For LaAl3Au (I4mm), the aim is a mean nearest-neighbour distance of 2.635 Å, within 0.002 Å, by adjusting the pressure. Each run is calculated with MACE-MPA-0 in MACE 0.3.16. Runs could be performed at 0, 1.5, 3 and 6 GPa and at no other settings.

A first calculation at 0 GPa gives 2.680 Å.

Since pressure usually brings the atoms closer together and the present value is too high, 1.5 GPa is the natural next setting. It yields 2.667 Å.

A straight line through the last two runs reaches the target at about 5.2 GPa. The nearest available setting, 6 GPa, gives 2.634 Å.

The result meets the target of 2.635 Å within the tolerance, so the search stops here.